## SnPb3 (P3m1): adjusting pressure to reach a given lattice parameter a

At what pressure does SnPb3 (P3m1) have a lattice parameter a of 4.6823 Å, to within 0.0030 Å? I find out with calculations in GPAW, using LDA. For this question I am restricted to runs at 0, 0.5, 1 and 1.5 GPa.

A first calculation at 0 GPa yields 4.7236 Å.

So far the result is too high. It is known that pressure usually shortens the lattice parameters. This points me to 1 GPa, and that run gives 4.6821 Å.

With this value inside the tolerance, the search is complete after two runs.

The runs, interpolated, place the exact value 4.6823 Å near 0.995 GPa.